**Screening of crystals of two elements for a given effective electron mass**

Which of 11 crystals of two elements reaches an effective electron mass of 0.813 mₑ, within 0.020 mₑ? We answer by computing candidates in turn with PBE+SOC in FLEUR. All structures had been relaxed with PBEsol before these calculations.

For each candidate, the band gap is known from previous calculations. These values are shown below.

```
candidate    structure  band gap (eV)
KBr          rock salt            4.3
CdF2          fluorite            3.1
SrS          rock salt            2.4
RbBr         rock salt            4.2
CaBr2             Pnnm            4.4
ZrO2          P4_2/nmc            4.1
CsBr         rock salt            4.3
CdS        zinc blende            1.1
BeS        zinc blende            3.1
GeO2            rutile            1.6
Mg3P2            P-3m1            1.2
```

Earlier results for crystals of two elements show that a larger band gap mostly goes with a larger effective electron mass. This trend guides the choice of candidates. The first candidate is RbBr. Its effective electron mass comes out as 0.373 mₑ. The result undershoots. A larger band gap should help, so we take CaBr2 (4.4 eV). It returns 0.805 mₑ. The search is complete after two runs, as this crystal meets the target within the tolerance.